**Ni3Si (Cu3Au type): finding the strain along [111] under uniaxial stress that gives the wanted density**

We want the strain along [111] under uniaxial stress that brings the density of Ni3Si (Cu3Au type) to 8.208 g/cm³, give or take 0.007 g/cm³. Calculations with PBEsol, run in the unnamed code, are used to find it. Only -1.6, -0.8, 0, +0.8 and +1.6 % are on offer as run settings.

A first calculation at 0 % comes out at 8.177 g/cm³. Because stretching a crystal usually lowers its density, and the current value is too low, -0.8 % is the setting to try next. It gives 8.210 g/cm³. This meets the target of 8.208 g/cm³ to within the tolerance, and the search ends. Between the runs, an interpolation puts the exact value of 8.208 g/cm³ at about -0.752 %.